### Tuning the density of ScBO3 (R-3c) by biaxial strain in the (11-20) plane

Calculations with PBE in VASP are used to find the biaxial strain in the (11-20) plane that brings the density of ScBO3 (R-3c) to 3.267 g/cm³, within 0.009 g/cm³. Calculations can be done at -2, -1, 0, +1 and +2 % and at no other setting.

A first calculation at 0 % yields 3.347 g/cm³. It is known that stretching a crystal usually lowers its density. With the current value too high, the search continues at +2 %, which yields 3.262 g/cm³. This is within the tolerance, and the search ends. An interpolation between runs puts the exact value of 3.267 g/cm³ at about +1.88 %.